Calculations with SCAN in VASP determine which thickness of a film with (11-20) faces brings the ionisation energy of Al2GaInP4 (P3m1) to 6.08 eV, within 0.02 eV. All calculations start from structures relaxed earlier with PBEsol. Runs are possible only at the following settings: 3.9, 5.9, 7.8 and 9.8 Å.

Starting point: 9.8 Å, with a result of 5.73 eV. Because the starting setting lies at the edge of the range and its result is too low, the remaining settings all lie on one side. Of these, 7.8 Å is run next and yields 5.87 eV. The last step moved the value in the right direction but not far enough. The next run goes further, to 3.9 Å, and gives 6.07 eV. The result matches 6.08 eV within the tolerance. The search ends here.